The aim is to identify, among 9 crystals of three elements, a crystal whose effective hole mass is 2.59 mₑ within 0.09 mₑ. Candidates are calculated sequentially with LAK, using VASP. Geometries were taken from a prior relaxation with r2SCAN.

The minimum direct gap of each candidate is known from earlier calculations and is listed below.

```
candidate,minimum direct gap (eV)
Al2AsP (Cm),2.520
Mg8Te7Se (Pmm2),3.059
Al2SbAs (R3m),1.302
Al5InP6 (P3m1),2.523
ZrHf3O8 (R-3m),4.347
KYS2 (R-3m),3.660
NbVO5 (Cc),2.598
ZrHfO4 (P2_12_12),5.055
MgHg3S4 (Pm),0.847
```

Among crystals of three elements, a larger minimum direct gap has in earlier results mostly gone with a larger effective hole mass, and the choice is made accordingly.

The first calculation, for KYS2, gives 0.64 mₑ.

The result is too low. The next candidate therefore has a larger minimum direct gap: ZrHfO4, at 5.055 eV, which gives 2.65 mₑ.

The result agrees with the target of 2.59 mₑ within the tolerance, and this crystal is therefore the one that was sought.